# Search over strain along [0001] under uniaxial stress for a target mean nearest-neighbour distance of AlB2AsP2 (P3m1)

For AlB2AsP2 (P3m1), the strain along [0001] under uniaxial stress is varied until the mean nearest-neighbour distance comes to 2.023 Å, within 0.001 Å. The calculations use PBEsol in VASP 6.6.1. The available settings are -1.2, 0, +1.2 and +2.4 %, and runs at any other setting are not possible.

At 0 %, the result is 2.032 Å. Value too high. The correction follows from the fact that stretching a crystal usually moves its atoms apart, so -1.2 % is run next and gives 2.023 Å. This is within the tolerance, and the search ends after two runs.